Which of 12 crystals that contain silicon has a minimum direct gap of 3.596 eV, within 0.200 eV? We calculate the minimum direct gap one candidate at a time with RPBE in GPAW 26.7.0. The crystal structures used here are relaxed beforehand with PBEsol. The following table gives the mean atomic mass, known in advance, for each candidate.

| candidate | structure | mean atomic mass (u) |
|---|---|---|
| Zr2SiGeO8 | I-4 | 34.26 |
| ZnSiP2 | I-42d | 38.85 |
| Si4GeC5 | P3m1 | 24.50 |
| Si3GeSn2 | Imm2 | 65.72 |
| Ti3Si3N8 | P-6 | 24.28 |
| NbAlSi2O8 | I-4m2 | 25.34 |
| SiGe3 | P6_3mc | 61.49 |
| SiGe2SnO8 | P2/m | 35.00 |
| HfSiO4 | Cmmm | 45.10 |
| ScInSiGeO7 | P1 | 33.86 |
| HfSi2GeO8 | P3m1 | 36.27 |
| SiGeSn4O8 | P3m1 | 50.25 |

Earlier results for crystals that contain silicon suggest a rule of thumb. If the mean atomic mass is higher, the minimum direct gap is mostly smaller, and this steers the search. For HfSiO4, the first candidate, we get 2.003 eV. The result is too low. Next comes NbAlSi2O8, whose mean atomic mass is lower at 25.34 u, and it yields 3.604 eV. That makes this crystal the one we want, and we stop here.